For NaN3 (R-3m), the density depends on the biaxial strain in the (0001) plane. Runs with LDA in SIESTA are used to find where it equals 1.97 g/cm³, within 0.01 g/cm³. Runs are possible at -1.6, -0.8, 0, +0.8 and +1.6 % and at no other setting.

We begin at −1.6 %. The result is 2.06 g/cm³. The current value is too high. Since stretching a crystal usually lowers its density, the setting should move accordingly. The next run uses −0.8 %. Its value is 2.04 g/cm³. A straight line through the last two runs reaches the target at about +2.00 %. The nearest available setting is +1.6 %, and it gives 1.96 g/cm³. The result falls within the tolerance around the target. The search is complete after three runs.

For reference, the next table records every run in this section. The rows follow the order in which the runs were made.

```json
[
  {"strain (%)": -1.6, "density (g/cm³)": 2.06},
  {"strain (%)": -0.8, "density (g/cm³)": 2.04},
  {"strain (%)": 1.6, "density (g/cm³)": 1.96}
]
```